## The biaxial strain in its plane at which HfS2 (single layer) reaches a target minimum optical phonon frequency

The task is to set the biaxial strain in its plane so that the minimum optical phonon frequency of HfS2 (single layer) is 118 cm⁻¹, give or take 1 cm⁻¹. We use PET-OMat-S calculations in UPET. The runs are limited to -1.5, 0, +1.5 and +3 %.

At +3 %, the first run gives 113 cm⁻¹. The search started at one end of the range, and the result was too low. That leaves only the settings on one side. I chose 0 % for the next run. The result was 125 cm⁻¹.

Fitting a straight line to the last two runs, we expect the target at about +1.8 %. We run at +1.5 %, as close as we can get. The result is 118 cm⁻¹. This is within the tolerance, and the search is finished.